## Finding the strain along [001] under uniaxial stress that gives Zr3CN2 (Immm) the wanted uniaxial stress

We seek the strain along [001] under uniaxial stress at which Zr3CN2 (Immm) attains a uniaxial stress of −4.78 GPa to within 0.80 GPa, determining it through PBEsol calculations in GPAW 26.7.0. Calculations are available only at -2, -1, +1 and +2 %, so the answer has to be drawn from these settings.

The search begins at +1 %, where the result is 4.04 GPa.
The result so far was too high, and since more stretching needs more tensile stress, the next run used −2 %, which gave −8.65 GPa.
Drawing a straight line through the last two points suggests roughly −1.1 %, so the run is made at the nearest setting, −1 %, which yields −4.25 GPa.
As this result falls within the tolerance around the target of −4.78 GPa, the search stopped at this point.